The question here is which of 12 crystals of three elements has an entropy at 298 K of 39 J/(K·mol of atoms), within 1 J/(K·mol of atoms). We calculate the entropy at 298 K one candidate at a time, with PBEsol in VASP 6.6.1. The following table gives the mean atomic mass of each candidate, known before the search starts.

| candidate | structure | mean atomic mass (u) |
|---|---|---|
| VFeSb | half-Heusler | 76.18 |
| NaTaN2 | R-3m | 57.99 |
| BaSrCl4 | P4/mmm | 61.12 |
| KAu3Se2 | P-3m1 | 131.32 |
| AlB5N6 | P31m | 13.76 |
| SiGeO4 | I-4 | 27.45 |
| CdAgSb | half-Heusler | 114.01 |
| Zn2TeS | P3m1 | 72.60 |
| BaTiO3 | R3m | 46.64 |
| InNiSb | half-Heusler | 98.42 |
| BaSiF6 | R-3m | 34.93 |
| Bi2SO2 | P-3m1 | 96.40 |

Previous results for crystals of three elements show entropy at 298 K mostly increasing with mean atomic mass, so the candidates are chosen with that in mind.

1. For BaTiO3, the first candidate, we get 21 J/(K·mol of atoms).
2. Since we fell short, the next choice is Bi2SO2, with a higher mean atomic mass of 96.40 u. Its result is 33 J/(K·mol of atoms).
3. Drawing a straight line through the two latest results, we expect the target near a mean atomic mass of 121.28 u. The closest remaining candidate is CdAgSb (114.01 u), which gives 48 J/(K·mol of atoms).
4. From the last two results, a linear estimate gives a mean atomic mass of about 103.44 u. InNiSb, at 98.42 u, is the closest remaining candidate, and the calculation gives 39 J/(K·mol of atoms).

The result lies within the tolerance, which makes this crystal the answer.